## Identifying a crystal with a given formation energy among crystals that contain hafnium

Among 17 crystals that contain hafnium, the crystal with a formation energy of −0.58 eV/atom, within 0.07 eV/atom, was searched for by calculating candidates individually with PET-OMat-S in UPET. The mean nearest-neighbour distance of each candidate, as obtained in earlier calculations, appears in the table below.

```
candidate          mean nearest-neighbour distance (Å)
HfTaSi2 (P4/mmm)                                 2.616
Hf2SiN4 (Imma)                                   2.005
Hf4Tl3 (P6/mmm)                                  2.914
Zr3HfN4 (Cmmm)                                   2.272
LiMg14Hf (Amm2)                                  3.103
ZrHfTi2W8 (P3m1)                                 2.787
HfTiRu3 (P4mm)                                   2.655
Hf2PbC (P6_3/mmc)                                2.505
Zr3HfCu2 (P2/m)                                  2.833
Hf2Si3GeN8 (Pm)                                  1.805
ZrHfV2Si4 (Pm)                                   2.509
Hf3Ti2N5 (Immm)                                  2.187
ZrHfTi3MoN6 (Cm)                                 2.128
HfW5N6 (P-6m2)                                   2.177
Zr3HfNb2C3N3 (Pm)                                2.259
ZrHfNb2N4 (Pmm2)                                 2.246
HfTiCu2Ge2 (I4mm)                                2.592
```

Among crystals that contain hafnium, earlier results show that a larger mean nearest-neighbour distance generally goes with a higher formation energy. This trend guided the choice of candidates.

1. The search started with Hf3Ti2N5, yielding −1.78 eV/atom.
2. Since the value was too low, Zr3HfCu2 was calculated next, its mean nearest-neighbour distance of 2.833 Å being larger. The result was −0.14 eV/atom.
3. Linear estimation from the two most recent results points to a mean nearest-neighbour distance of about 2.660 Å. Among the remaining crystals, HfTiRu3, with 2.655 Å, is closest and gave −0.18 eV/atom.
4. The result lies above the target. The next candidate, Hf2PbC, has a smaller mean nearest-neighbour distance (2.505 Å) and gave −0.66 eV/atom.
5. Fitting a straight line to the last two results suggests a mean nearest-neighbour distance of roughly 2.530 Å. ZrHfV2Si4, at 2.509 Å, is the closest of the candidates left and gave −0.61 eV/atom.

As the value lies within the tolerance, this is the crystal sought, found after five runs.